## Effect of biaxial strain in the (0001) plane on the density of TiSi3C4 (P3m1)

The search determines the biaxial strain in the (0001) plane at which the density of TiSi3C4 (P3m1) reaches 3.416 g/cm³ to within 0.007 g/cm³, using PBEsol calculations in ABINIT. Values exist only at -0.8, 0, +0.8 and +1.6 %, with no intermediate settings.

At +0.8 % the result is 3.376 g/cm³. The result is too low, and because stretching a crystal usually lowers its density, the correction points toward 0 %. The run there gives 3.419 g/cm³. The result matches the target of 3.416 g/cm³ within the tolerance, so the search ends after two runs.